Our question is at what pressure the change in volume per atom of KLaHf2O6 (Fm-3m) reaches −2.406 %, allowing a tolerance of 0.300 %. To answer it, we run calculations with r2SCAN+D3(BJ) in the unnamed plane-wave code. Only 3, 6, 9 and 12 GPa are available as settings for the runs, and any answer must be chosen from among them.

To get started, we calculate at 9 GPa and obtain −4.366 %. So far the result is too low. With only one point we do not know which way the setting should move, so a second run at 12 GPa follows, giving −5.622 %. A straight line through the last two runs reaches the target at about 4.3 GPa. The nearest setting available is 3 GPa, and it gives −1.570 %. A linear estimate from the last two runs points to roughly 4.9 GPa. The nearest setting we can use is 6 GPa, which gives −3.020 %. Here the search ends without a match. The settings 3 GPa and 6 GPa sit next to each other, and the target −2.406 % falls between their results, but both miss it by more than the tolerance allows. The nearest is 6 GPa, which gives −3.020 %, and drawing a straight line between the two results suggests the target would be met at about 4.7 GPa.